### A search among sheets that contain selenium for a given electron affinity

Among 12 sheets that contain selenium, a crystal is sought whose electron affinity lies within 0.1 eV of 4.4 eV. The electron affinity is obtained candidate by candidate from PBE calculations in GPAW 26.7.0. Structural relaxation had been carried out in advance with PBE+D3(BJ), and the resulting geometries were used as given. Earlier calculations give the following values of the band gap for the candidates.

| candidate | form | band gap (eV) |
|---|---|---|
| Ga3InSe2S2 | 2 layers | 1.57 |
| BiSbTeSe2 | 3 layers | 0.48 |
| BiSbSe3 | single layer | 0.72 |
| TiSeS | single layer | 0.47 |
| MoSe2 | turned 180°, Se over Se | 1.41 |
| ZrSeS | parallel, Se over Se | 0.41 |
| HfSe2 | 5 layers | 0.28 |
| HfTiSe2S2 | single layer | 0.00 |
| SnSe2 | 3 layers | 0.66 |
| Bi2Te2Se | single layer | 0.91 |
| WSe2 | single layer | 1.64 |
| PtSe2 | 2 layers | 0.21 |

The choice among the candidates draws on earlier results for sheets that contain selenium, in which those with a larger band gap mostly have a smaller electron affinity. The search started from PtSe2, for which the calculated electron affinity is 4.6 eV. As the value is too high, the search moved to a larger band gap, taking ZrSeS (0.41 eV). The outcome was 5.3 eV. Contrary to the guiding tendency, ZrSeS led away from the target, which suggests that factors other than band gap play a part. Further candidates are examined below. Because the result is too high, a candidate with a larger band gap followed, namely Bi2Te2Se with 0.91 eV. The calculated value is 4.4 eV. The result matches the target of 4.4 eV, so this is the crystal that was looked for.